This search concerns Zn2Co3O8 (P6_3mc): which biaxial strain in the (0001) plane gives a volume per atom of 9.65 Å³, within 0.01 Å³? Each run is a PBEsol calculation in Quantum ESPRESSO 7.5. We can only run the calculations at -1, -0.5, 0, +0.5 and +1 %.

The search opens with a run at +0.5 %, which gives 9.74 Å³. The value so far is too high. Since stretching a crystal usually gives it more volume, we move to -0.5 %, which gives 9.65 Å³. That result is close enough to the target of 9.65 Å³, and we stop after two runs.